This brief seeks the thickness of a film with (100) faces that brings the mean nearest-neighbour distance of MgNb2S4 (Pnnm) to 2.435 Å within 0.002 Å, using r2SCAN in the unnamed plane-wave code. Calculations are restricted to 5.7, 8.6, 11.5 and 14.3 Å, with no values in between.

A first run at 8.6 Å yields 2.454 Å. This is too high, and one run does not show which way to move, so a second run is made at 5.7 Å. It gives 2.434 Å. That meets the target of 2.435 Å within the tolerance, and the search stops after two runs.